# Films that contain oxygen screened by ionisation energy

Here 17 films that contain oxygen are searched for an ionisation energy of 5.935 eV, within 0.100 eV. HSE06@PBE runs in GPAW take them one after another. Geometries were taken from PBEsol relaxations done before these calculations. The band gap of every candidate is known from earlier calculations and listed below.

```
candidate	crystal structure	film	band gap (eV)
ZrHfO4(100)	P2_1	5.0 Å	5.14
Lu2Si2O7(110)	C2/m	10.6 Å	5.93
YNbO4(001)	P2/c	10.5 Å	5.63
MgSiO3(100)	C2/m	10.3 Å	5.03
MoPbO4(001)	I4_1/a	9.0 Å	3.76
YAlO3(11-20)	P3m1	9.9 Å	5.01
MgTa2O6(001)	P4_2/mnm	9.2 Å	4.60
CaCdS2O8(010)	Amm2	3.5 Å	5.09
NbGaO4(010)	Cmmm	10.0 Å	3.65
NaLiAl2O4(010)	C2/m	5.7 Å	5.20
InAgO2(11-20)	R-3m	9.9 Å	1.58
MgZnO2(110)	P4/mmm	6.4 Å	2.89
HfSiO4(100)	P4/nbm	7.5 Å	5.96
ZnSiO3(100)	C2/m	5.9 Å	4.39
Mg3ZnO4(010)	C2/m	7.5 Å	3.04
ZnO(001)	rock salt	17.1 Å	2.58
AgAsO2(001)	C2	18.9 Å	3.48
```

For films that contain oxygen, a larger band gap has mostly come with a higher ionisation energy in earlier results, and the choice uses this. Starting with MgZnO2(110) gives 5.827 eV. Too low. A crystal with a larger band gap comes next: Mg3ZnO4(010), at 3.04 eV. It gives 5.963 eV. With this result, the crystal sought is identified.